### A prescribed mean nearest-neighbour distance for W (bcc) and the thickness of a film with (111) faces required to reach it

The thickness of a film with (111) faces at which the mean nearest-neighbour distance of W (bcc) attains 2.61 Å, to within 0.01 Å, is to be determined. For this purpose, calculations are carried out with MACE-MPA-0 using MACE. The settings open to calculation are restricted to 3.6, 4.6, 5.5 and 6.4 Å.

At 6.4 Å, the first run yields 2.65 Å. A value that is too high was obtained in the first run, which used the end point of the range of settings. The remaining settings all lie on one side of it, and 4.6 Å is taken next. It gives 2.56 Å. As the target lies between the results for 4.6 Å and 6.4 Å, the setting 5.5 Å is taken in between, where 2.61 Å is obtained. With this result the target of 2.61 Å is reached within the tolerance, and the search is ended.